The task was to identify which of 11 sheets that contain tellurium has an electron affinity of 4.85 eV within 0.03 eV. The electron affinity was computed successively for individual candidates with PBEsol in GPAW. Structural relaxation had been carried out beforehand using PBE.

As a starting point, the table below lists the band gap of each candidate as obtained in earlier calculations.

```
candidate,band gap (eV)
BiSb3Te4Se2,0.6
GeSb2Te4,0.8
Sb2Te3,0.7
Ge2TeS,1.0
Sc2SnTe4,0.6
BiSbTe3,0.7
WMoTe2Se2,1.2
PbBi2Te4,0.9
ZrHf3Te4Se4,0.0
Al7GaTe2Se2S4,1.4
ZnBi2Te4,0.6
```

The choice of candidates was guided by earlier results for sheets that contain tellurium, in which a larger band gap mostly goes with a smaller electron affinity.

The first candidate, WMoTe2Se2, gives an electron affinity of 3.75 eV. Since the result is too low, ZrHf3Te4Se4, whose band gap is smaller at 0.0 eV, was calculated next, giving 4.85 eV. This agrees with the target of 4.85 eV within the tolerance, so this crystal is the one sought, identified after two runs.